Sought: a crystal among 13 crystals that contain indium with a Debye temperature of 248.89 K, to within 5.00 K. Calculations use PET-OMAD-S in UPET, one candidate after another.

The following values of mean nearest-neighbour distance for the candidates come from earlier calculations.

| candidate | mean nearest-neighbour distance (Å) |
|---|---|
| GaInS3 (P6_3/mmc) | 2.449 |
| Ga3In4BSb8 (P3m1) | 2.583 |
| Al2Ga3InSb6 (P31m) | 2.664 |
| Al2InPt (P-3m1) | 2.571 |
| AlIn3As4 (P3m1) | 2.567 |
| Al2In3SbP4 (Cm) | 2.461 |
| AlGa2InAs4 (I-42m) | 2.477 |
| In2TeS (R-3m) | 2.892 |
| AlIn4As5 (R3m) | 2.579 |
| Al2GaInN4 (P-42m) | 1.946 |
| AlIn3Sb4 (I-42m) | 2.728 |
| AlInAg2Te4 (I-4) | 2.688 |
| GaInSbP3 (P3m1) | 2.487 |

Among crystals that contain indium, a larger mean nearest-neighbour distance mostly goes with a lower Debye temperature, according to earlier results. The choice of candidate follows this. The first calculation, for AlGa2InAs4, gives 289.81 K. That is too high, so a crystal with a larger mean nearest-neighbour distance comes next: AlIn3As4, with 2.567 Å. It gives 249.24 K. This crystal is the one that was looked for, so the search ends here.